# Finding the pressure that gives Sr2SnPbO6 (P4/mmm) a chosen lattice parameter a

The lattice parameter a of Sr2SnPbO6 (P4/mmm) is to be brought to 4.172 Å, within 0.003 Å, by a suitable choice of pressure. The calculations use PBE in the unnamed plane-wave code. For this question the available settings are 0, 2, 4 and 6 GPa. No other values can be computed.

The result of the first run, at 0 GPa, is 4.195 Å.
It is known that pressure usually shortens the lattice parameters. As the value obtained so far is too high, the search moves to 2 GPa, and the result there is 4.173 Å.
The target, 4.172 Å, is reached within the tolerance, so the search ends.